# Adjusting biaxial strain in the (001) plane to reach a target birefringence in TiO2 (Fd-3m)

For TiO2 (Fd-3m), the biaxial strain in the (001) plane is varied until the birefringence comes to 0.0365 within 0.0060, with each run calculated by PBE in VASP. Runs are possible only at the following settings: -1.5, 0, +1.5 and +3 %.

At 0 %, the first result is 0.0000. As the value is below the target and the direction is not yet known, a run at -1.5 % follows. The result is 0.0361. At -1.5 %, the result of 0.0361 lies within the tolerance, so the search ends after two runs.